Calculations with PBE in the unnamed code are used to find the share of In replaced by Y that brings the lattice parameter c of Ga3InN4 (Pm) to 5.800 Å, within 0.007 Å. Calculations can be done at 0, 33.3, 66.7 and 100 % and at no other setting.

The search begins at 66.7 %, with a result of 5.849 Å. The result exceeds the target, and a single run gives no direction. A second run at 0 % yields 5.751 Å. A straight line through the last two runs reaches the target at about 33 %. The nearest setting available is 33.3 %, which gives 5.803 Å. The result lies close enough to 5.800 Å, so the search stops after three runs.